Which of the 8 crystals that contain magnesium has a minimum direct gap within 0.20 eV of 2.07 eV? I calculated the candidates in turn with r2SCAN+D4, using the unnamed plane-wave code. Structural relaxation was carried out separately, with PBE, prior to these calculations. The mean atomic mass is already known for all candidates:

| candidate | structure | mean atomic mass (u) |
|---|---|---|
| SrMgH4 | Cmc2_1 | 19.33 |
| MgHgTeSe | R3m | 107.87 |
| SrMgCl4 | Cmc2_1 | 42.29 |
| Mg2ZnCdS4 | Cm | 44.33 |
| Mg3ZnO4 | R-3m | 25.29 |
| Mg2ZnCdSe4 | Cm | 67.79 |
| SrMgF4 | Cmc2_1 | 31.32 |
| Mg2ZnCdTe4 | Cm | 92.10 |

The choice of the next candidate is guided by earlier results for crystals that contain magnesium, in which a higher mean atomic mass mostly coincided with a smaller minimum direct gap.

For the first candidate, MgHgTeSe, the minimum direct gap comes out as 0.60 eV. Since the result is below the target, I chose a crystal with a lower mean atomic mass, namely Mg2ZnCdTe4 (92.10 u), which gave 1.85 eV. Too low, so Mg2ZnCdSe4 was next, as its mean atomic mass of 67.79 u is lower. The result was 2.07 eV. At 2.07 eV, Mg2ZnCdSe4 satisfies the target of 2.07 eV, after three runs in total.